We want to find the strain along [0001] under uniaxial stress at which BN (P6_3/mmc) has a band gap of 5.46 eV, to within 0.01 eV, using PBE0@PBE calculations in GPAW. These calculations start from structures previously relaxed with rev-vdW-DF2. Calculations are available only at the following settings: -2.4, -1.6, -0.8 and 0 %.

A first calculation at 0 % yields 5.49 eV. Starting at the limit of the range, the first run gave too high a value. The remaining settings all lie on one side of it. Of these, -1.6 % comes next. Its run gives 5.39 eV. Following a straight line through the previous two results leads to about -0.48 %, so the next run is at -0.8 %. It gives 5.44 eV. The search ends without a match. The target of 5.46 eV lies between the results for -0.8 % and 0 %, two neighbouring settings, yet neither is close enough. Of the two, -0.8 % comes nearest, with 5.44 eV. Interpolating linearly between them places the target at roughly -0.48 %.